Finding a wanted linear thermal expansion coefficient at 300 K among crystals with the half-Heusler structure

This section looks for a linear thermal expansion coefficient at 300 K of 7.73 ×10⁻⁶/K among 10 crystals with the half-Heusler structure, with a tolerance of 0.40 ×10⁻⁶/K. Calculations use PBEsol in VASP 6.6.1 and are done one by one. Earlier calculations give the shear modulus for each candidate. These values are listed below.

```
candidate,shear modulus (GPa)
ScNiSb,72.70
RbKTe,6.02
NbFeBi,62.12
YNiBi,55.26
HfPdSi,64.91
MgAuSn,30.58
VCoSi,112.36
TaRuSb,75.54
ZrNiGe,86.34
LiInGe,36.51
```

The choice is guided by earlier results for crystals with the half-Heusler structure. In these, the linear thermal expansion coefficient at 300 K is mostly smaller where the shear modulus is higher.

The first candidate is MgAuSn. Its linear thermal expansion coefficient at 300 K comes out at 14.05 ×10⁻⁶/K. This is too high. A crystal with a higher shear modulus is next: YNiBi, with 55.26 GPa. It gives 11.39 ×10⁻⁶/K. A straight line through the last two results puts the target at a shear modulus of about 89.22 GPa. Of those left, ZrNiGe is nearest, with 86.34 GPa. It gives 7.80 ×10⁻⁶/K. This meets the target of 7.73 ×10⁻⁶/K. The search ends here.